For RuO3 (P6_322), the density of states near the Fermi level depends on thickness of a film with (11-20) faces. The aim is a value of 0.464 states/eV per atom, within 0.006 states/eV per atom. The calculations are done with r2SCAN in the unnamed plane-wave code. The settings at which a calculation may be performed are restricted to 4.7, 7.1, 9.4 and 11.8 Å.

Start at 11.8 Å. The result is 0.451 states/eV per atom. An end setting was tried first, and the value was too low. The remaining settings all lie on one side of it. Next comes 7.1 Å, which gives 0.558 states/eV per atom. One result is above the target, the other below. They come from 7.1 Å and 11.8 Å. The next run is at 9.4 Å, and it yields 0.466 states/eV per atom. The value is close enough to the target. No further runs are needed.